Search over the share of B replaced by Al for a specified lattice parameter c in B6O (R-3m)

This workflow searches for the share of B replaced by Al that brings the lattice parameter c of B6O (R-3m) to 16.87 Å (tolerance 0.30 Å). Each run is a PBEsol calculation in VASP 6.6.1. The permitted settings are fixed at 0, 16.7, 66.7, 83.3 and 100 %, and no other values can be requested.

Starting at 0 % gives a value of 12.26 Å.

With the first run at the limit of the range giving too low a value, the remaining settings all lie on one side of it. Of these, 66.7 % is taken next. The result is 16.07 Å.

A linear estimate from the last two results puts the target at roughly 81 %, so the next run is at 83.3 %. It gives 17.07 Å.

This meets the target of 16.87 Å within the tolerance, which concludes the search.